Among 11 crystals that contain oxygen, the task is to find a crystal whose effective electron mass is 0.194 mₑ to within 0.020 mₑ. The effective electron mass is calculated with LDA, in SIESTA, candidate by candidate. All structures were relaxed with PBE before these calculations.

For each candidate, the band gap from earlier calculations is as follows.

| candidate | structure | band gap (eV) |
|---|---|---|
| SrCaSn2O6 | P4/mmm | 0.7 |
| Hf3SnO8 | Pmm2 | 2.4 |
| Li4B2O5 | C2/c | 4.8 |
| Ag3PO4 | C2/c | 0.4 |
| K3Nb2SbO9 | P4/mmm | 0.5 |
| MgHfO3 | P4/mbm | 1.9 |
| KScSn2O6 | Amm2 | 0.6 |
| MgZnSn2O6 | Pmc2_1 | 1.3 |
| LiPC2O6 | R32 | 2.7 |
| ScGa2InO6 | Cm | 1.8 |
| ZrSiO4 | F-43m | 5.2 |

The choice is guided by earlier results for crystals that contain oxygen: where the band gap is larger, the effective electron mass is mostly larger too.

1. Starting with Hf3SnO8, the calculated effective electron mass is 0.441 mₑ.
2. Too high, so the search moves to a smaller band gap and takes ScGa2InO6, with 1.8 eV. The result is 0.254 mₑ.
3. That is too high. The next candidate has a smaller band gap: MgZnSn2O6 (1.3 eV), which gives 0.200 mₑ.

This crystal is the one sought, and the search ends.